## Hg2TeO3 (Pma2): finding the pressure that gives the wanted volume per atom

Question: at which pressure does the volume per atom of Hg2TeO3 (Pma2) reach 19.4 Å³, within 0.1 Å³? Calculations with PBE+D3(BJ) in VASP are used to find out. Runs can be done only at 0, 0.5, 1, 1.5 and 2 GPa.

Starting at 0 GPa, the calculation gives 20.0 Å³. Pressure lowers the volume per atom. With the value too high, that points to 1 GPa as the next setting. Result: 18.8 Å³. Drawing a straight line through the two latest results points to roughly 0.50 GPa. At 0.5 GPa, the nearest setting, the value is 19.4 Å³. That is within the tolerance of the target, so the search stops here.